Biaxial strain in the (0001) plane as a control parameter for the minimum direct gap of GeC (P6_3mc)

For GeC (P6_3mc), we look for the biaxial strain in the (0001) plane that gives a minimum direct gap of 3.859 eV, accepting a deviation of 0.050 eV. The runs are done with VASP at the r2SCAN level. No settings other than -2, -1, 0, +1 and +2 % can be used for a run.

The first run, at 0 %, gives 3.463 eV.

The result lies below the target. Since one run gives no direction, we probe at -2 % and get 3.876 eV.

The target is reached within the tolerance after two runs, and the search is complete.